This entry records a search for the share of Ti replaced by Al at which TiB2 (P6/mmm) attains a volume per atom of 8.453 Å³ to within 0.004 Å³, using PET-OMAD-S in UPET. For this question the available runs cover 0, 33.3, 66.7 and 100 % only.

A first calculation at 33.3 % returns 8.398 Å³.

The result is below what is sought. To learn which way the setting should change, a second calculation is done at 100 %, which gives 8.455 Å³.

This result lies within the tolerance, and the search ends.